Finding the biaxial strain in the (11-20) plane that gives KNbO3 (R3m) the wanted band gap

So, for KNbO3 (R3m), we're looking for the biaxial strain in the (11-20) plane where the band gap comes out at 4.537 eV, within 0.030 eV. Each run is a QSGW calculation in VASP. One thing to keep in mind is that the structures were relaxed beforehand with a different method, r2SCAN. Before guessing, remember that the setting can only be -2, -1, 0 and +2 %, because those are the runs we are able to do.

We start at +2 % and get 4.928 eV.

Look at where we started: an end of the range, and the value was already too high. Only one direction is left, so we go to -1 %, which gives 4.546 eV.

Close enough to 4.537 eV, and the search ends after two runs.